Using VASP and PBE+U, the formation energy of 10 crystals that contain silver is calculated one candidate at a time until a value of -0.50 eV/atom within 0.08 eV/atom is found. The mean atomic mass is already known for each candidate and is listed below.

<table>
<tr><th>candidate</th><th>structure</th><th>mean atomic mass (u)</th></tr>
<tr><td>Gd2Ag3Ru</td><td>P6_3/mmc</td><td>123.2</td></tr>
<tr><td>AlCoAg2F7</td><td>Imma</td><td>39.5</td></tr>
<tr><td>GdErAg2Bi</td><td>P4_2/mnm</td><td>149.8</td></tr>
<tr><td>V2InAgO6</td><td>Cmcm</td><td>42.1</td></tr>
<tr><td>NiAgSiO4</td><td>P2_12_12_1</td><td>36.9</td></tr>
<tr><td>Na6Fe5Ag2O10</td><td>P1</td><td>34.5</td></tr>
<tr><td>V2MnAg6F18</td><td>P-1</td><td>42.4</td></tr>
<tr><td>V3NiAg2O8</td><td>R-3m</td><td>39.7</td></tr>
<tr><td>LiV2AgF8</td><td>Cmcm</td><td>30.7</td></tr>
<tr><td>Gd2Ag2Ge3</td><td>P2_1/m</td><td>106.9</td></tr>
</table>

Earlier results for crystals that contain silver show that those with a higher mean atomic mass mostly have a higher formation energy. For crystals that contain silver, this is used to guide the choice. A value of -1.77 eV/atom is calculated for the first candidate, V3NiAg2O8. With the result too low, Gd2Ag2Ge3 is calculated next, as its mean atomic mass of 106.9 u is higher. The value obtained is -0.52 eV/atom. The target of -0.50 eV/atom is met, so this is the crystal that was looked for.